### Selecting among crystals of space group Cmmm by density

Calculations with SCAN+rVV10 in VASP are used to find, among 15 crystals of space group Cmmm, one whose density is 7.7 g/cm³ within 0.4 g/cm³. Candidates are taken one at a time. For every candidate, the mean atomic mass is known in advance:

| candidate | mean atomic mass (u) |
|---|---|
| W4C3 | 110.20 |
| Mo4C3 | 59.98 |
| Ti4C3 | 32.50 |
| TaMo | 138.45 |
| Ta2Se5 | 108.11 |
| V4C3 | 34.26 |
| Ta2S5 | 74.60 |
| Zr3NbC4 | 51.83 |
| IrRuO4 | 59.55 |
| Ta2O5 | 63.13 |
| NbMo | 94.43 |
| Zr3TaC4 | 62.83 |
| TiMo | 71.91 |
| WMo | 139.90 |
| RuWO4 | 58.15 |

Among crystals of space group Cmmm, a higher mean atomic mass has mostly gone with a higher density in earlier results, and the choice of candidates is guided by this. The search starts with V4C3, which gives 5.8 g/cm³. The result is below the target, which points to a crystal with a higher mean atomic mass. Zr3NbC4, whose mean atomic mass is 51.83 u, gives 6.9 g/cm³. A linear estimate based on the last two results puts the required mean atomic mass at about 64.61 u. The nearest candidate left is Ta2O5, with 63.13 u, and the calculation gives 7.7 g/cm³. This crystal matches the target within the tolerance and is the one sought.